# Locating a prescribed electronic permittivity among crystals of two elements

The task is to identify, among 11 crystals of two elements, one with an electronic permittivity of 14.43 within 0.10. Calculations with PBE+D3(BJ) in VASP are carried out for one candidate at a time. The candidates and their band gaps, as known from earlier calculations, are summarised below.

| candidate | structure | band gap (eV) |
|---|---|---|
| NaI | rock salt | 3.80 |
| MgSe | wurtzite | 2.73 |
| MoSe2 | P6_3/mmc | 0.73 |
| SiS2 | I-42d | 2.88 |
| AlN | wurtzite | 4.24 |
| AgCl | rock salt | 0.90 |
| NaI | Cmmm | 2.48 |
| SeO3 | C2/m | 2.11 |
| PI3 | R-3 | 1.94 |
| CdCl2 | P-4m2 | 2.95 |
| SiC | zinc blende | 1.35 |

Among crystals of two elements, earlier results indicate that a larger band gap mostly goes with a lower electronic permittivity. The selection of candidates is guided accordingly.

1. The search started from AgCl, for which the calculated electronic permittivity is 5.12.
2. Because the result is too low, a candidate with a smaller band gap followed, namely MoSe2 with 0.73 eV. The calculated value is 14.37.

As this agrees with the target of 14.43, the crystal in question is the one sought, found after two runs.